The task is to find which of 12 crystals of space group R3m has a density of states near the Fermi level of 1.03 states/eV per atom, within 0.04 states/eV per atom. The density of states near the Fermi level is calculated for one candidate at a time with PBE in FLEUR. The structures used here are those obtained from a relaxation with LDA.

For all candidates, the mean atomic mass is available in advance. The values are as follows.

```
candidate   mean atomic mass (u)
TaCuRh3W                     123
InAg2                        110
Ag4HgRh2Si                   108
Li4HgRh2Si                    58
Li2Zn2GaSb                    56
TaCuWMo3                     119
Cd4HgRh2Si                   111
Zr2Hf2C3N                     74
ZrTaSiN                       79
Ga5InP4                       59
TiTaCN                        64
TaNi3CuW                     101
```

Previous results for crystals of space group R3m point to a common tendency, namely that a higher mean atomic mass mostly accompanies a higher density of states near the Fermi level. This informs the choice.

The search began with Ga5InP4. Its density of states near the Fermi level came out as 0.06 states/eV per atom.

As the value is too low, the search moved to a higher mean atomic mass, choosing TaCuWMo3 (119 u). The calculation gave 0.70 states/eV per atom.

Too low. Following the rule of thumb, TaCuRh3W was chosen next for its higher mean atomic mass of 123 u, and it gave 1.05 states/eV per atom.

The result matches the target of 1.03 states/eV per atom, so this is the crystal that was looked for. The search took three runs.